This search aims to find which of 13 crystals of space group Cm that contain oxygen reaches an effective electron mass of 0.175 mₑ, to within 0.040 mₑ. The calculations use r2SCAN in VASP, one crystal after another. Each candidate's band gap has been calculated before, and those values are collected below.

```
candidate      band gap (eV)
La2SiGeO7              4.890
Zr2Si2SO7              3.272
Zn3SnO4                1.315
Al3GaO6                4.524
ZrSi4Ge2SnO16          3.342
ScNb2AlO8              3.735
AlGaIn2S5O             1.037
YAlO3                  2.817
Ag2HgSiSe3O            0.413
HfSnS3O                0.685
BaZr2PbO6              3.933
SnPbBiSbCl2O4          2.043
CaZrO3                 3.550
```

Earlier results for crystals of space group Cm that contain oxygen offer a useful guide: among them, a larger band gap mostly goes with a larger effective electron mass. That pattern shapes the choice of which candidate to try.

The search starts with CaZrO3, which gives 1.214 mₑ. That is too high, so the next candidate should have a smaller band gap: Ag2HgSiSe3O, with 0.413 eV. It gives 0.173 mₑ. This is within the tolerance of the target value, so this crystal is the answer.